The question here is which of the 10 single layers comes to an electron affinity of 4.10 eV, to within 0.05 eV. Calculations are done one candidate at a time, with vdW-DF2 in SIESTA. All structures were relaxed with PBEsol in an earlier step, and were not relaxed again for these calculations.

The table below lists the band gap of each candidate, taken from earlier calculations.

| candidate | band gap (eV) |
|---|---|
| ZrHf3S12 | 1.183 |
| Zr3HfS12 | 1.189 |
| CrBr3 | 1.751 |
| ZrHfS6 | 1.187 |
| HfS3 | 1.194 |
| As2O3 | 4.344 |
| CrIBr2 | 1.503 |
| As2S3 | 1.962 |
| ZrS3 | 1.205 |
| CrI3 | 1.314 |

The choice was guided by earlier results for single layers: where the band gap is larger, the electron affinity is mostly smaller. Starting with ZrS3, the calculated electron affinity is 5.05 eV. To bring the value down, a candidate with a larger band gap is needed. As2S3, whose band gap is 1.962 eV, gives 3.86 eV. Taking the last two results as points on a straight line places the target at a band gap near 1.809 eV. With 1.751 eV, CrBr3 is the nearest remaining candidate. It gives 4.55 eV. The search ended without a match. On the results gathered and the rule that guided the search, the wanted crystal should have a band gap between 1.751 eV and 1.962 eV, but none of the untried candidates falls in that range. The closest result was that of As2S3, at 3.86 eV.